The aim is a lattice parameter c of 13.4694 Å for Ga4SbN3 (P3m1), within 0.0200 Å, and the pressure needed for it is determined by calculation (GFN1-xTB, tblite). Only the settings 0, 0.5, 1 and 2 GPa are available for the runs.

A first run was made at 0 GPa, giving 14.3362 Å. The result so far is too high. Given that pressure usually shortens the lattice parameters, the appropriate next setting is 0.5 GPa, and the value obtained with it is 14.0655 Å. A linear estimate from the last two runs places the target near 1.60 GPa. The closest available setting is 2 GPa, where 13.4598 Å was obtained. The tolerance is met, so the search is ended here.